## Matching a wanted minimum direct gap among crystals that contain tin

My aim was a crystal with a minimum direct gap of 2.78 eV, within 0.10 eV, chosen from 9 crystals that contain tin. I calculated each candidate's minimum direct gap in turn with HSEsol in VASP. The geometries were relaxed beforehand, using PBEsol.

I started from the known mean atomic mass of each candidate:

| candidate | structure | mean atomic mass (u) |
|---|---|---|
| SiGeSnPbO8 | P2 | 46 |
| SrSnO2 | P4mm | 60 |
| BaZrSnPbO6 | Pmm2 | 65 |
| Sr2TiSnO6 | Fm-3m | 44 |
| SiGeSn2O8 | Pmmm | 39 |
| Cu2ZnSnS4 | I-42m | 55 |
| Cs2SnBr6 | Fm-3m | 96 |
| Si2Ge3Sn | Imm2 | 65 |
| SnPb4Se5 | I4/mmm | 134 |

Earlier results offer a useful hint for crystals that contain tin. Those with a higher mean atomic mass mostly have a smaller minimum direct gap, so I chose with that in mind. The search opens with SiGeSnPbO8, whose minimum direct gap turns out to be 2.55 eV. The value is too low, so the next candidate has a lower mean atomic mass: SiGeSn2O8, at 39 u, giving 2.80 eV. This crystal fits the target of 2.78 eV, and I stopped there after two runs.